At what biaxial strain in the (001) plane does the density of SiGe7 (Cmm2) come to 4.813 g/cm³, within 0.010 g/cm³? Calculations with r2SCAN in VASP answer this. The available settings are limited to -1, 0, +1 and +2 %.

We start at 0 % and get 4.973 g/cm³. Our current value is too high, and stretching a crystal usually lowers its density. The search therefore moves to +2 %, which gives 4.812 g/cm³. That does it: +2 % gives 4.812 g/cm³, close enough to the target of 4.813 g/cm³. In all, we made two runs.